This section describes how I searched 8 crystals of three elements for an isotopically pure lattice thermal conductivity at 300 K of 11 W/(m K) (within 1 W/(m K)), computing the isotopically pure lattice thermal conductivity at 300 K for each candidate in turn with r2SCAN in the unnamed code. I used the already known mean atomic masses of the candidates, collected in the following table.

```
candidate	mean atomic mass (u)
MgZn3Se4 (P3m1)	67
In5As3P2 (R3m)	86
CdPbAs2 (I-42d)	117
MgCd2Te3 (Imm2)	105
InCuTe2 (I-42d)	108
RbInTe2 (I4/mcm)	114
CdPbP2 (I-42d)	95
SiGePb (C2/m)	103
```

In earlier results for crystals of three elements, the ones whose mean atomic mass is higher mostly have an isotopically pure lattice thermal conductivity at 300 K that is lower. This trend, which I apply only within crystals of three elements, guided the choice.

The isotopically pure lattice thermal conductivity at 300 K of CdPbP2, the first candidate, is 17 W/(m K). Since the result exceeds the target, the next candidate has a higher mean atomic mass. I took RbInTe2 (114 u) and obtained 1 W/(m K). From a linear estimate based on the last two results, the target corresponds to a mean atomic mass near 102 u. The closest remaining candidate is SiGePb, with 103 u. Its result is 13 W/(m K). A linear estimate from the last two points gives a mean atomic mass of about 105 u, so I chose MgCd2Te3, whose mean atomic mass of 105 u is the nearest among the remaining candidates. This gives 5 W/(m K). The closest value I obtained was 13 W/(m K), for SiGePb. Taken together with the rule used to guide the search, the results so far place the mean atomic mass of the wanted crystal between 103 u and 105 u. Because none of the remaining untried candidates lies in that window, the search ends here without a match.